### Searching films with (010) faces for a wanted electron affinity

The question was which of 16 films with (010) faces had an electron affinity of 2.699 eV, within 0.100 eV. We calculated the electron affinity one candidate at a time, with PBE in CP2K 2026.2.

Earlier work had computed the band gap for all candidates. The values follow.

| candidate | crystal structure | film | band gap (eV) |
|---|---|---|---|
| Cs4RbF5(010) | C2/m | 4.3 Å | 4.18 |
| TiGeO4(010) | Cmmm | 13.0 Å | 1.27 |
| Al2GaP3(010) | Imm2 | 17.5 Å | 1.24 |
| Li3Zn2SbO6(010) | C2/m | 13.7 Å | 2.27 |
| Sr2Ca2H7Cl(010) | – | 14 Å, Cl at the surface | 3.23 |
| Sn3Te2(010) | P2_1/m | 6.0 Å | 0.21 |
| La2S2O(010) | Pnma | 4.1 Å | 2.76 |
| AlGa2P3(010) | – | 12 Å, P at the surface | 1.23 |
| ZnCdSnO4(010) | – | 10 Å, Zn at the surface | 0.92 |
| Zn2CdO3(010) | Imm2 | 10.2 Å | 0.83 |
| Ti2N2O(010) | Cmc2_1 | 12.1 Å | 1.91 |
| AlGa4As5(010) | Cm | 8.2 Å | 1.13 |
| AlGaInAs3(010) | Imm2 | 4.2 Å | 1.35 |
| ZrHfTi2O8(010) | Imm2 | 10.1 Å | 1.78 |
| Al2GaSbAs2(010) | Cm | 4.2 Å | 1.73 |
| Li2PdO2(010) | Immm | 7.6 Å | 0.83 |

Among films with (010) faces, a larger band gap had mostly gone with a smaller electron affinity in earlier results. We used this to choose.

1. A first calculation on Sn3Te2(010) gave an electron affinity of 4.031 eV.
2. The result was above the target. We chose AlGa4As5(010), whose band gap was larger at 1.13 eV. It gave 3.780 eV.
3. This was too high. We picked Ti2N2O(010), with a larger band gap of 1.91 eV. The result was 2.707 eV.

This was the one. It met the target of 2.699 eV, and the search ended after three runs.